Matching a target effective hole mass within a set of single layers

Using PBE+D3(BJ) in the unnamed code, we look for a crystal with an effective hole mass of 0.213 mₑ, within 0.030 mₑ, among 11 single layers. The candidates are calculated one by one.

The table below lists the band gap for each candidate, taken from earlier calculations.

| candidate | band gap (eV) |
|---|---|
| NaLiNb2Br12 | 1.49 |
| Zr3HfSe8 | 0.39 |
| WMoSe3S | 1.53 |
| MoSe2 | 1.56 |
| Ga2TeSe | 1.25 |
| SnSeS | 0.84 |
| ScSbTe3 | 0.43 |
| BiSbS2I2 | 1.63 |
| Ga3TlGe4Te4 | 0.42 |
| WS2 | 1.92 |
| GaInTe2 | 1.35 |

Among single layers, earlier results show the effective hole mass mostly rising with the band gap: a larger band gap usually means a larger effective hole mass. This guides the search.

1. The first candidate is GaInTe2, and its effective hole mass comes out as 0.247 mₑ.
2. Too high. Next is Ga2TeSe, whose band gap is smaller, at 1.25 eV. Its result is 0.192 mₑ.

This lies within the tolerance of the target, so we have found our crystal.